The aim is to find, among 9 films that contain aluminium, a crystal whose electron affinity is 4.21 eV to within 0.09 eV. The electron affinity was computed with PBE in CP2K 2026.2, one candidate at a time. The crystal structures used here had been relaxed beforehand with PBEsol. For each candidate, the band gap is already known from earlier calculations, as listed below.

```
candidate,crystal structure,film,band gap (eV)
Sc2AlGa3N6(10-10),P31m,4.9 Å,1.518
Al2PN(11-20),R3m,8.6 Å,0.672
Al2In3P5(100),I-4m2,6.1 Å,0.388
AlN(110),zinc blende,10.8 Å,2.579
GaAlP2(110),I-42d,5.8 Å,0.469
LiAlO2(001),P4_12_12,9.4 Å,3.829
Al6Sb3As2P(010),Cm,18.7 Å,0.450
Al2GaAs3(11-20),P3m1,8.0 Å,1.087
Al2BAs3(11-20),P3m1,7.6 Å,0.845
```

Among films that contain aluminium, a larger band gap mostly goes with a smaller electron affinity, according to earlier results. This guides which candidate to try next. The first candidate is Al6Sb3As2P(010), whose electron affinity comes out as 4.37 eV. The value lies above the target. A crystal with a larger band gap is therefore next: Al2PN(11-20), whose band gap is 0.672 eV. It gives 4.42 eV. The result for Al2PN(11-20) moved away from the target, against the rule of thumb, so the band gap is not all that matters here. The search continues nonetheless. Since the result is too high, we moved to a larger band gap and calculated Al2BAs3(11-20) (0.845 eV), obtaining 4.38 eV. Since the result is too high, we moved to a larger band gap and calculated Al2GaAs3(11-20) (1.087 eV), obtaining 4.18 eV. This crystal satisfies the target of 4.21 eV, which ends the search.